Calculations with PBE in CP2K locate the thickness of a film with (100) faces that brings the minimum direct gap of ZnGeN2 (Pna2_1) to 1.52 eV, within 0.03 eV. The computed data cover only the settings 5.5, 8.3, 11 and 13.8 Å.

The search starts at 8.3 Å, with 1.14 eV. The value is too low, and one run does not show which way to go, so 11 Å is tried next: 1.00 eV. Since the value moved away from the target, 5.5 Å, on the opposite side, is tried: 1.53 eV. This is within the tolerance of the target, and the search ends.